The question is which of 9 crystals of space group Pm-3m has a formation energy of −0.48 eV/atom, within 0.01 eV/atom. The formation energy is calculated with PBE+U in VASP 6.6.1, one candidate at a time.

The table gives the known mean atomic mass of every candidate.

```
candidate   mean atomic mass (u)
GdPtSn3                      142
EuGa3Ni                       84
GdGa3Os                      111
EuZnGa3                       85
EuGa3Os                      110
Ba8EuB6N12                    55
GdAl3Ru                       68
GdRuSi3                       69
GdGa3Ru                       93
```

Earlier results for crystals of space group Pm-3m show that those with a higher mean atomic mass mostly have a higher formation energy, and this guides the choice of candidates.

1. The search opens with EuGa3Os, at −0.25 eV/atom.
2. Since the result exceeds the target, the next choice is EuZnGa3, whose mean atomic mass of 85 u is lower. It yields −0.29 eV/atom.
3. This is too high, so a crystal with a lower mean atomic mass is next: GdAl3Ru, with 68 u. It gives −0.55 eV/atom.
4. The last two results, taken along a straight line, suggest a mean atomic mass of roughly 73 u. Among the candidates left, GdRuSi3 with 69 u is the closest match and gives −0.48 eV/atom.

The search therefore ends here, with this crystal as the one sought.